I search 10 crystals of space group R3m for an elastic constant C44 of 46.30 GPa, allowing 1.00 GPa. One candidate at a time, I compute the elastic constant C44 with MACE-MPA-0+D3(BJ) in MACE 0.3.16. For each candidate I already know the mean nearest-neighbour distance from earlier calculations:

```json
[
  {"candidate": "Ga5AsP4", "mean nearest-neighbour distance (Å)": 2.37},
  {"candidate": "AgBiSbI", "mean nearest-neighbour distance (Å)": 2.95},
  {"candidate": "ZnSnO3", "mean nearest-neighbour distance (Å)": 2.05},
  {"candidate": "As4Te3S3", "mean nearest-neighbour distance (Å)": 2.70},
  {"candidate": "InSbTe2Se", "mean nearest-neighbour distance (Å)": 2.93},
  {"candidate": "MoTeSe", "mean nearest-neighbour distance (Å)": 2.61},
  {"candidate": "AgBiAsI", "mean nearest-neighbour distance (Å)": 2.89},
  {"candidate": "Zn2PbI6", "mean nearest-neighbour distance (Å)": 2.97},
  {"candidate": "AgBiPI", "mean nearest-neighbour distance (Å)": 2.81},
  {"candidate": "ScSb3Te5S", "mean nearest-neighbour distance (Å)": 2.91}
]
```

Earlier results for crystals of space group R3m show that those with a larger mean nearest-neighbour distance mostly have a lower elastic constant C44. I use this to choose the next candidate.

First I calculate AgBiPI: 9.54 GPa.

Since that falls short, I pick ZnSnO3, with the smaller mean nearest-neighbour distance of 2.05 Å. Its result is 46.55 GPa.

This crystal meets the requirement, and the search ends.